Finding the share of Hf replaced by Zr at which HfN (rock salt) reaches a set lattice parameter c

The task is to find the share of Hf replaced by Zr at which HfN (rock salt) has a lattice parameter c of 4.5320 Å, within 0.0030 Å. The runs use PBE in VASP 6.6.1. Only the following settings are available: 0, 33.3, 66.7 and 100 %.

Starting at 66.7 %, the result is 4.5724 Å.

That is too high, and one run alone does not show which way to go, so a second run is made at 0 %. It gives 4.5324 Å.

Here the result meets the target of 4.5320 Å within the tolerance, and the search is finished.